Searching among crystals of space group Cm for a target effective electron mass

Out of 10 crystals of space group Cm, we wanted the one whose effective electron mass is 0.079 mₑ, give or take 0.010 mₑ. Each candidate was calculated in turn with LAK, using VASP 6.6.1. We already have the band gap of each candidate from previous calculations. They are:

```
candidate	band gap (eV)
SnPbBiSbCl2O4	2.31
YAlIn2N4	1.29
Al4GaAs5	1.97
YScIn2N4	1.78
KPH2SO3	5.30
Mg2Cd2TeSe3	1.64
AlGa3Sb4	0.37
Si2Ge3Sn	0.50
Mg4Te3S	2.55
Ga3AlN4	3.11
```

Earlier results for crystals of space group Cm show that those with a larger band gap mostly have a larger effective electron mass. That gives a sensible way to choose which candidate to try.

I started with KPH2SO3, which gives 0.442 mₑ. The result is above the target. I therefore moved to a crystal with a smaller band gap, namely Mg2Cd2TeSe3 (1.64 eV), which gives 0.184 mₑ. That is too high, so the next candidate should have a smaller band gap: AlGa3Sb4, with a band gap of 0.37 eV. It gives 0.032 mₑ. A straight line through the last two results puts the target at a band gap of about 0.76 eV. Of the crystals left, Si2Ge3Sn comes nearest (0.50 eV), and it gives 0.082 mₑ. That is close enough to 0.079 mₑ, so the search stops with this crystal.